At which strain along [100] under uniaxial stress does the volume per atom of CoNi2PtSi4 (Pm) come to 12.446 Å³, to within 0.006 Å³? This is answered here by PBEsol calculations using VASP 6.6.1. Runs are limited to the following settings: -2, -1, 0, +1 and +2 %.

The first run, at 0 %, gives 12.487 Å³. Because stretching a crystal usually gives it more volume, a value that is too high indicates on which side the search should continue. Accordingly, −1 % is tried next, and 12.447 Å³ is obtained. The tolerance is met, and no further runs are needed. In all, two runs were made.